## Mg2Zn3Cd3O8 (P3m1): finding the strain along [0001] under uniaxial stress that gives the wanted volume per atom

Target: a volume per atom of 13.405 Å³ for Mg2Zn3Cd3O8 (P3m1), within 0.007 Å³. To get there, the strain along [0001] under uniaxial stress is changed and each run is calculated in VASP 6.6.1 with PBEsol. We can set up runs at -2.4, -1.2, 0, +1.2 and +2.4 % and at no other setting.

The first setting tried is 0 %, which gives 13.425 Å³. Current value too high. As stretching a crystal usually gives it more volume, -2.4 % is the setting to try now. It gives 13.360 Å³. Straight-line estimate: -0.7 %. The run at -1.2 %, nearest to it, yields 13.392 Å³. Between -1.2 % and 0 % the result passes 13.405 Å³, yet both miss the tolerance. There is no setting in between. Best available: -1.2 %, giving 13.392 Å³. By a straight line between the two, the target would be reached at roughly -0.7 %.